Reaching a set lattice parameter a in BP (zinc blende) by varying the pressure

I looked for the pressure at which the lattice parameter a of BP (zinc blende) hits 4.4371 Å (tolerance 0.0080 Å), using PET-OMAD-S in UPET 0.3.1. Runs are only available at 0, 5, 10 and 20 GPa.

The first run, at 0 GPa, gives 4.5189 Å. The value is too high, and since pressure usually shortens the lattice parameters, the next run uses 5 GPa. It gives 4.4745 Å.

The last two runs, joined by a straight line, put the target near 9.2 GPa. The closest available, 10 GPa, gives 4.4349 Å. That is within the tolerance, so the search stops here.

All runs, in the order they were made:

```
pressure (GPa)   a (Å)
0               4.5189
5               4.4745
10              4.4349
```